Target: a transverse speed of sound of 5.6 km/s, within 0.2 km/s. Candidates: 14 crystals with the spinel structure. Method: r2SCAN in VASP, one crystal per run.

From earlier calculations, the mean nearest-neighbour distance of each candidate is already known:

```
candidate  mean nearest-neighbour distance (Å)
MgGa2O4                                  1.977
In2CdSe4                                 2.690
Mg2SiO4                                  1.778
Ge2SiN4                                  1.850
Zr2SiN4                                  1.937
SiSn2N4                                  1.923
MgAl2O4                                  1.919
Y2CdSe4                                  2.726
Hf2SiN4                                  1.928
Cr2CdSe4                                 2.562
Mg2SnO4                                  2.002
Cd2SnO4                                  2.075
Al2CdSe4                                 2.581
HgAl2Se4                                 2.583
```

For crystals with the spinel structure, previous results indicate that the transverse speed of sound mostly falls as the mean nearest-neighbour distance rises: a larger mean nearest-neighbour distance tends to mean a lower transverse speed of sound. The choice of candidate follows this trend.

The first candidate is Zr2SiN4, and its transverse speed of sound comes out at 5.2 km/s.

Too low. We move to a crystal with a smaller mean nearest-neighbour distance, namely Mg2SiO4 (1.778 Å), which gives 6.1 km/s.

The last two results, joined by a straight line, indicate a mean nearest-neighbour distance of about 1.866 Å. The next candidate is therefore Ge2SiN4, whose mean nearest-neighbour distance of 1.850 Å is closest, and the calculation gives 6.1 km/s.

To bring the value down toward the target, we try a larger mean nearest-neighbour distance. Hf2SiN4, at 1.928 Å, gives 4.2 km/s.

A straight line through the last two results suggests a mean nearest-neighbour distance near 1.871 Å. MgAl2O4, at 1.919 Å, is the nearest remaining candidate and yields 5.5 km/s.

This crystal falls within the tolerance of the target, so the search ends with it.